Selecting a crystal from films that contain phosphorus by its electron affinity

Using HSE06@PBE in GPAW, I calculate the electron affinity of 9 films that contain phosphorus one at a time until one reaches 3.884 eV within 0.020 eV. For the structures, I used the result of a relaxation with r2SCAN done before these runs.

Earlier calculations provide the band gap for all candidates, as follows.

| candidate | crystal structure | film | band gap (eV) |
|---|---|---|---|
| AlInSbP(11-20) | R3m | 8.6 Å | 1.706 |
| ZnSiP2(110) | I-42d | 3.8 Å | 2.295 |
| AlGa2AsP2(11-20) | P3m1 | 5.9 Å | 1.121 |
| Ga4InP5(010) | Cm | 3.9 Å | 2.572 |
| InP(11-20) | wurtzite | 10.4 Å | 1.919 |
| CdP2(010) | Pna2_1 | 8.2 Å | 1.301 |
| ZnSnAsP(010) | Cc | 4.1 Å | 1.644 |
| In2AsP(11-20) | R3m | 4.2 Å | 2.307 |
| Ga6Sb2AsP3(100) | C2 | 18.4 Å | 1.311 |

In earlier results for films that contain phosphorus, the electron affinity mostly went down when the band gap went up. This guides the search. My first run is for InP(11-20), and the result is 3.775 eV. Too low, so I move to a smaller band gap and pick AlInSbP(11-20) (1.706 eV). The result is 3.685 eV. With AlInSbP(11-20) the result went the wrong way, which shows that the band gap is not the only factor. I carry on. To raise the value, the next candidate is Ga6Sb2AsP3(100), with a smaller band gap of 1.311 eV. It gives 3.871 eV. That matches the target of 3.884 eV within the tolerance, and I stop after three runs.